This entry tracks a search for the thickness of a film with (001) faces that brings the mean nearest-neighbour distance of Y (fcc) to 3.5166 Å, within 0.0040 Å, using PET-OMat-S calculations in UPET. Calculations are available only at the following settings: 5, 10, 14.9 and 19.9 Å.

The first run, at 5 Å, gives 3.4555 Å. The first run sat at one end of the available settings and its value came out too low. That leaves only the settings on one side, so the next run uses 14.9 Å, which gives 3.5184 Å. This is within the tolerance of the target, so the search stops here after two runs.